This search aims to identify, among 10 crystals of space group Pmn2_1, one whose formation energy equals -1.623 eV/atom within 0.060 eV/atom. The formation energy of each candidate is computed individually with r2SCAN+rVV10 in the unnamed plane-wave code. The table below gives the known mean atomic mass of every candidate.

\begin{tabular}{lr}
\hline
candidate & mean atomic mass (u) \\
\hline
AuSnSb & 145.81 \\
NiSnSb & 99.72 \\
NiRuSi2 & 53.98 \\
NiPdSi2 & 55.32 \\
RuTeSe & 102.55 \\
CuSnSb & 101.34 \\
V2RuWO10 & 39.06 \\
InHO2 & 36.96 \\
CdSO4 & 34.74 \\
Ge2SeS & 64.07 \\
\hline
\end{tabular}

The choice of the next candidate is guided by earlier results for crystals of space group Pmn2_1, in which a higher mean atomic mass is mostly accompanied by a higher formation energy.

The first candidate is NiSnSb, with a calculated formation energy of -0.167 eV/atom. Since the value exceeds the target, the next candidate should have a lower mean atomic mass. The calculation for CdSO4, whose mean atomic mass is 34.74 u, gives -1.603 eV/atom. The result matches the target of -1.623 eV/atom within the tolerance, so this crystal is the one sought, found after two runs.